The aim is to find the strain along [010] under uniaxial stress at which the uniaxial stress of SiGe5SnC5 (Pm) reaches -1.33 GPa, within 0.10 GPa. Calculations with MACE-MPA-0 in MACE 0.3.16 are used to answer this. Only the settings -1, -0.5, +0.5 and +1 % were available for the runs.

Starting from +1 %, the first result is 1.24 GPa.

At this point the result is too high. It is known that more stretching needs more tensile stress. This points the search toward -0.5 %, where the value is -0.61 GPa.

A linear estimate from the last two results places the target near -1.08 %, so the next run is at -1 %, the closest available setting. It yields -1.26 GPa.

That value is close enough to the target of -1.33 GPa, and no further runs are needed.

All runs are collected in the following table in the order in which they were carried out.

| strain (%) | uniaxial stress (GPa) |
|---|---|
| 1 | 1.24 |
| -0.5 | -0.61 |
| -1 | -1.26 |